Exercise: at which biaxial strain in the (001) plane does the mean nearest-neighbour distance of GaBAs2 (P-4m2) reach 2.2438 Å, within 0.0030 Å? Calculations with r2SCAN in VASP answer this. Only the settings -2.4, -1.2, 0, +1.2 and +2.4 % can be used for runs.

Run 1, at 0 %, gives 2.2175 Å.

The value is too low. We know that stretching a crystal usually moves its atoms apart, so +2.4 % is the setting to try, and it yields 2.2446 Å.

Close enough to 2.2438 Å, within the tolerance. Done.